# Which of the crystals that contain tungsten meets the transverse speed of sound requirement

Among 11 crystals that contain tungsten, we look for one whose transverse speed of sound equals 2.536 km/s within 0.040 km/s. SevenNet 0.13.0 calculates the transverse speed of sound at the SevenNet-0 level for one candidate at a time.

We already know the volume per atom of each candidate from earlier calculations, listed here.

```
candidate         volume per atom (Å³)
ZrHf4W3C8 (Cm)                  11.776
CoW (WC type)                   13.359
TaWMoAs3 (P3m1)                 16.849
Ni2W (Cmcm)                     12.409
TiTaW2 (P4mm)                   16.456
NbW2CN2 (P3m1)                  10.768
V2CrWN4 (P-3m1)                  9.144
WMo3C4 (Pmm2)                   10.526
ZrTiW2Si4 (Pmm2)                15.759
Hf2TiWC4 (C2/m)                 11.388
WSiC2 (P6_3mc)                  11.581
```

The choice draws on earlier results for crystals that contain tungsten: where the volume per atom is larger, the transverse speed of sound is mostly lower.

The first candidate is ZrTiW2Si4, with a transverse speed of sound of 2.387 km/s. The value undershoots, so we select CoW, whose volume per atom of 13.359 Å³ is smaller. This gives 2.079 km/s. The value for CoW goes the wrong way despite its volume per atom. The rule of thumb has limits, and the search carries on. To raise the value, we pick a crystal with a smaller volume per atom, WSiC2 at 11.581 Å³. It gives 2.528 km/s. This crystal satisfies the target of 2.536 km/s within the tolerance, and the search closes after three runs.